Calculations with PBE+D3(BJ) in GPAW 26.7.0 determine at which strain along [001] under uniaxial stress the uniaxial stress of Ta2NbTe4Se2 (Cm) reaches -1.293 GPa within 0.100 GPa. Calculations are available only at -1.5, -0.75, +0.75 and +1.5 %.

At +1.5 %, the first run yields 0.841 GPa. The value so far is too high. Since more stretching needs more tensile stress, the next setting is -0.75 %, which gives -0.578 GPa.

From a straight line through the last two results, the target lies at about -1.88 %. We run at -1.5 %, the nearest setting available, and obtain -1.255 GPa. This is within tolerance of the target, and the search ends.